Mean nearest-neighbour distance of InN (zinc blende) as a function of thickness of a film with (110) faces

Calculations with LDA in CP2K are used to find the thickness of a film with (110) faces at which InN (zinc blende) attains a mean nearest-neighbour distance of 2.04 Å, to within 0.01 Å. Calculations are available only at the settings 3.6, 5.4, 7.1 and 8.9 Å.

The search begins at 7.1 Å, where the result is 2.09 Å. This value is too high, and a single run does not show which direction to take, so a second run is made at 5.4 Å. It gives 2.08 Å. Continuing in the same direction, the next run at 3.6 Å gives 2.04 Å. This satisfies the tolerance, which concludes the search.